## Matching a target bulk modulus among crystals that contain niobium

The aim is to find, among 15 crystals that contain niobium, one with a bulk modulus of 189.6 GPa, to within 8.0 GPa. Candidates are calculated one after another with PET-OMat-S, using UPET 0.3.1. For each candidate, the mean nearest-neighbour distance is already available from earlier work. The table lists them.

```json
[
  {"candidate": "Nb4CrN5 (C2/m)", "mean nearest-neighbour distance (Å)": 2.1291},
  {"candidate": "NbWSi2 (Immm)", "mean nearest-neighbour distance (Å)": 2.5437},
  {"candidate": "TiNbAl2Ni4 (P4/mmm)", "mean nearest-neighbour distance (Å)": 2.5644},
  {"candidate": "NbSnPbC (P3m1)", "mean nearest-neighbour distance (Å)": 2.3210},
  {"candidate": "ZrNbNi2Si4 (Pmmm)", "mean nearest-neighbour distance (Å)": 2.6253},
  {"candidate": "TaNbC (P2/m)", "mean nearest-neighbour distance (Å)": 2.1939},
  {"candidate": "Ba2YNbO6 (Fm-3m)", "mean nearest-neighbour distance (Å)": 2.2483},
  {"candidate": "NbAlBi (Cc)", "mean nearest-neighbour distance (Å)": 2.8275},
  {"candidate": "ZrHf3Nb2C3N3 (Pm)", "mean nearest-neighbour distance (Å)": 2.2383},
  {"candidate": "Ta3NbCo8 (P3m1)", "mean nearest-neighbour distance (Å)": 2.4964},
  {"candidate": "Nb2VMoSi8 (P4/mmm)", "mean nearest-neighbour distance (Å)": 2.6078},
  {"candidate": "NbCrN2 (Fd-3m)", "mean nearest-neighbour distance (Å)": 2.1049},
  {"candidate": "TiNbN2 (P-6m2)", "mean nearest-neighbour distance (Å)": 2.1894},
  {"candidate": "NbV2RuO8 (C2/m)", "mean nearest-neighbour distance (Å)": 1.9659},
  {"candidate": "Nb3Co12W (P4/mmm)", "mean nearest-neighbour distance (Å)": 2.5405}
]
```

To choose among the candidates, we use what earlier results show for crystals that contain niobium: a larger mean nearest-neighbour distance mostly comes with a lower bulk modulus.

We start with TiNbN2. Its bulk modulus comes out as 281.0 GPa. The result is too high. We move to a crystal with a larger mean nearest-neighbour distance, Nb3Co12W (2.5405 Å), which gives 211.9 GPa. From the last two results, a straight line meets the target at a mean nearest-neighbour distance of roughly 2.6538 Å. Among those left, ZrNbNi2Si4 is nearest with 2.6253 Å, and its result is 143.8 GPa. The linear estimate from the last two results is a mean nearest-neighbour distance of about 2.5683 Å. The closest remaining candidate is TiNbAl2Ni4 (2.5644 Å). It gives 172.0 GPa. Through the last two results a straight line suggests a mean nearest-neighbour distance near 2.5264 Å. NbWSi2, at 2.5437 Å, is the nearest of the remaining candidates and gives 183.6 GPa. The result is within the tolerance. This is the crystal we were searching for.